This section determines, by PBEsol calculations in Quantum ESPRESSO, the biaxial strain in the (001) plane for which the volume per atom of CdCu2GeTe4 (I-4) is 27.4 Å³, within 0.1 Å³. Calculations can be carried out only at the following settings: -4.5, -3, -1.5 and 0 %.

At 0 %, the first run yields 28.2 Å³. At this stage the result was too high. It is known that stretching a crystal usually gives it more volume. Accordingly, the search moved to −1.5 %, where the calculated value was 27.9 Å³.

A straight line through the last two runs reaches the target at about −4.0 %. The nearest available setting, −4.5 %, gives 27.1 Å³. A linear estimate from the last two runs places the target near −3.4 %. The closest available setting is −3 %, which gives 27.5 Å³. This satisfies the tolerance. In total the search comprised four runs.

All calculations described above are summarized below in chronological order.

```
strain (%)  volume per atom (Å³)
0                           28.2
−1.5                        27.9
−4.5                        27.1
−3                          27.5
```